Goal: a pressure of 5.3 GPa for Ni (hcp), within 0.2 GPa, by varying the biaxial strain in the plane normal to [001]. All runs use r2SCAN in the unnamed code. Runs are possible only at -1.67, -1.38, -0.95 and −0.63 %.

The search starts at −1.38 % with a result of 4.3 GPa. With the value too low, the search moves toward −1.67 % because stretching a crystal lowers the pressure in it. That run gives 5.4 GPa.

The tolerance is met, which completes the search after two runs. Interpolated setting for exactly 5.3 GPa: about −1.644 %.